### Finding the biaxial strain in the (001) plane that gives RbErO2 (R-3m) a chosen mean nearest-neighbour distance

Calculations in the unnamed code with r2SCAN are used here. They should find the biaxial strain in the (001) plane at which RbErO2 (R-3m) reaches a mean nearest-neighbour distance of 2.436 Å, within 0.002 Å. For this search, the available settings are -1, 0, +1 and +2 %. Values in between cannot be calculated.

The first run, at 0 %, gives 2.448 Å. We know that stretching a crystal usually moves its atoms apart. The current value is too high. This points to -1 % as the next setting. The result is 2.436 Å. Close enough. The target of 2.436 Å is reached, and the search ends after two runs.